For Cd2SeS (P-4m2), the question is which biaxial strain in the (001) plane brings the mean nearest-neighbour distance to 2.554 Å, within 0.001 Å. Runs with PBEsol in GPAW 26.7.0 settle it. Calculations are available only at the following settings: -3, -1.5, 0, +1.5 and +3 %.

We begin at -1.5 % and obtain 2.546 Å. It helps here to recall that stretching a crystal usually moves its atoms apart. The value obtained so far is too low, so the next run uses 0 %, on the side this indicates, and yields 2.554 Å. With this result inside the tolerance, the search is complete. It took two runs.